The task is to find the biaxial strain in the (001) plane at which TiCo3Ir3Mo (P-4m2) has a volume per atom of 13.324 Å³, within 0.020 Å³, using PBE in VASP. Calculations are available only at -1, 0, +1 and +2 %.

A first run at -1 % yields 13.032 Å³. 0 % comes next and gives 13.179 Å³. It was chosen because the value so far is too low and stretching a crystal usually gives it more volume. A linear estimate from the last two runs puts the target near +1.0 %. The closest available setting is +1 %, which gives 13.323 Å³. The search therefore ends, since the result is within the tolerance.